NbMoN2 (P-3m1): setting the density by biaxial strain in the (0001) plane

This brief seeks the biaxial strain in the (0001) plane that brings the density of NbMoN2 (P-3m1) to 9.21 g/cm³ within 0.03 g/cm³, using PBEsol in Quantum ESPRESSO. Calculations are restricted to -3, -1.5, 0, +1.5 and +3 %, with no values in between.

A first run at 0 % yields 8.89 g/cm³. -3 % is chosen next because the value is too low and stretching a crystal usually lowers its density. It gives 9.23 g/cm³. This is within the tolerance, so the search ends. An exact value of 9.21 g/cm³ would lie at roughly -2.82 %, interpolated between runs.